Here we search for one setting. What biaxial strain in the (10-10) plane brings the mean nearest-neighbour distance of MgCd2S3 (P6_3mc) to 2.504 Å? We accept any result within 0.001 Å. The runs use UPET 0.3.1 with PET-MAD-S 1.6. The answer must come from the settings we can actually run. Those are -2, -1, 0, +1 and +2 %, and only those.

We begin with a run at 0 %. It returns 2.497 Å. We are too low at the moment. Recall that stretching a crystal usually moves its atoms apart. This points us to +2 %, which gives 2.511 Å. From a straight line through the last two results, we expect the target near +1.0 %. The nearest setting on offer is +1 %. There we get 2.504 Å. This is close enough to the target of 2.504 Å. We stop here.

The runs above are summarised below. Read the table from top to bottom to follow the order of work.

```
strain (%),mean nearest-neighbour distance (Å)
0,2.497
2,2.511
1,2.504
```